The question is which of 9 crystals of space group P-3m1 reaches a mean nearest-neighbour distance of 2.192 Å, to within 0.020 Å. Each candidate is calculated separately with vdW-DF-cx, using VASP. We already know the mean atomic mass of each candidate. These values are listed here.

| candidate | mean atomic mass (u) |
|---|---|
| Ti3MoSi2 | 49.29 |
| Ga2PN | 46.11 |
| Hf2TiN3 | 74.48 |
| Ti3MoGe2 | 64.14 |
| In2PN | 68.66 |
| Hf2TiSi3 | 81.52 |
| Al2PN | 24.74 |
| LiCrTe2 | 78.53 |
| CrAgTe2 | 103.77 |

For crystals of space group P-3m1, earlier results give a useful rule: when the mean atomic mass is higher, the mean nearest-neighbour distance is mostly larger too. The choice below follows this rule.

First, Hf2TiSi3 is calculated. The result is a mean nearest-neighbour distance of 2.594 Å. To lower the result, we choose a lower mean atomic mass. The candidate Ga2PN (46.11 u) gives 2.287 Å. Too high. Following the rule of thumb, we pick Al2PN, with a lower mean atomic mass of 24.74 u. The result is 2.207 Å. This crystal meets the target of 2.192 Å within the tolerance. The search ends here, after three runs.